This entry searches 12 crystals that contain hafnium for one with a formation energy of -3.23 eV/atom, within 0.10 eV/atom. Each candidate is calculated in turn with r2SCAN in VASP 6.6.1. The mean nearest-neighbour distance of each candidate comes from earlier calculations and is collected in the following table.

```
candidate              mean nearest-neighbour distance (Å)
HfTiPb3O7 (I4mm)                                      2.12
ZrHfTi2Si8 (Amm2)                                     2.52
ZrHf2SnO8 (I-42m)                                     2.03
Hf3Nb2O10 (I4/mmm)                                    2.17
ZrHfCrN3 (P3m1)                                       2.18
ZrHfGe2Se8 (C222)                                     2.55
HfTaO4 (P-42_1m)                                      2.04
HfWC2 (P4/mmm)                                        2.23
Sr2HfPbO6 (Fm-3m)                                     2.23
HfPt2 (I4/mmm)                                        2.78
Hf2SeN2 (P-3m1)                                       2.28
HfIrSb (half-Heusler)                                 2.73
```

Among crystals that contain hafnium, a larger mean nearest-neighbour distance has mostly gone with a higher formation energy in earlier results. That is a useful guide for picking the next candidate.

A first calculation for HfTiPb3O7 yields a formation energy of -2.41 eV/atom. Since the result is above the target, a crystal with a smaller mean nearest-neighbour distance comes next. ZrHf2SnO8, at 2.03 Å, gives -3.34 eV/atom. From a straight line through the last two points, the target corresponds to a mean nearest-neighbour distance of roughly 2.04 Å. Among the remaining crystals, HfTaO4 with 2.04 Å comes closest. It gives -3.29 eV/atom. That is close enough to -3.23 eV/atom, which makes this the crystal the search was after.